Let us ask at what biaxial strain in the (100) plane the mean nearest-neighbour distance of GaInCu2O4 (Pnnm) equals 1.9431 Å, allowing a tolerance of 0.0020 Å. The answer comes from calculations with PBE, made in VASP. We are restricted to the settings -1, 0, +1 and +2 %, since these are the only ones for which calculations can be run.

At 0 %, the starting point, the result is 1.9201 Å.

It helps here to recall that stretching a crystal usually moves its atoms apart. The value obtained so far is too low, so the next run uses +2 %, on the side this indicates, and yields 1.9424 Å. The result meets the target of 1.9431 Å within the tolerance, which ends the search after two runs.